The question is at which thickness of a film with (0001) faces the mean nearest-neighbour distance of Li2AgP (P6_3/mmc) reaches 2.5168 Å, within 0.0003 Å. I answer it with PET-OMat-S calculations in UPET 0.3.1. The set of settings I can compute is fixed to 7.6, 11.4, 15.2 and 19 Å, and no other setting can be checked.

I begin with a run at 19 Å and obtain 2.5149 Å.

Because the starting setting was already at the edge of the range and its result was too low, the search can only move in one direction. I take 11.4 Å and obtain 2.5167 Å.

The result lies within the tolerance. I end the search after two runs.